Calculations with revPBE in ABINIT are used to determine the share of Pb replaced by Sn at which CsPbI3 (Pnma) attains a band gap of 2.30 eV, to within 0.01 eV. All structures had first been relaxed with PBE, and the present calculations were carried out on these relaxed structures. Runs are possible at no settings other than 0, 25, 50, 75 and 100 %, so the question can be answered only to within the spacing of this set.

We begin at 50 %, where the calculation gives 2.28 eV. The result falls short of the target. With only one run it is not yet known which way the setting should change, so a second run follows at 75 %, and it yields 2.18 eV. Going the other way, since the last step led away from the target, we try 25 % and obtain 2.30 eV. The result falls within the tolerance of the target, and the search is complete after three runs.